The density of AlNi (R-3m) as a function of the biaxial strain in the (0001) plane

The target is a density of 5.467 g/cm³ for AlNi (R-3m), with a tolerance of 0.020 g/cm³. The setting to be varied is the biaxial strain in the (0001) plane. All runs use EAM in LAMMPS. Runs are possible at 0, +1.5, +3 and +4.5 %, and at no other setting.

We begin at 0 %. The result is 5.813 g/cm³. So far the result is too high. It is known that stretching a crystal usually lowers its density. The search therefore moves to +3 %. The value there is 5.583 g/cm³. On a linear estimate, the target lies at about +4.5 %. The nearest setting we can use is +4.5 %. There the value is 5.475 g/cm³. This lies within the tolerance of the target, so the search ends.